### Finding a target bulk modulus within crystals with the rock-salt structure

I look among 8 crystals with the rock-salt structure for one with a bulk modulus of 157 GPa within 8 GPa, calculating each candidate in turn with optB88-vdW in CP2K.

From earlier calculations, I already have the formation energy for every candidate:

| candidate | formation energy (eV/atom) |
|---|---|
| PdTe | −0.190 |
| ZrN | −2.024 |
| TaC | −0.792 |
| HfN | −2.099 |
| GeS | −0.426 |
| InN | 0.139 |
| TaAs | 0.059 |
| TiN | −2.029 |

For crystals with the rock-salt structure, a higher formation energy has mostly gone with a lower bulk modulus in earlier results, and this guided my choice.

HfN comes first, and its bulk modulus is 276 GPa. To bring the value down, I pick TaC, with a higher formation energy (−0.792 eV/atom), and get 325 GPa. Contrary to the rule of thumb, TaC took the value further from the target. The formation energy clearly does not decide everything, and I go on. To bring the value down, I pick InN, with a higher formation energy (0.139 eV/atom), and get 155 GPa. This is the crystal I was looking for.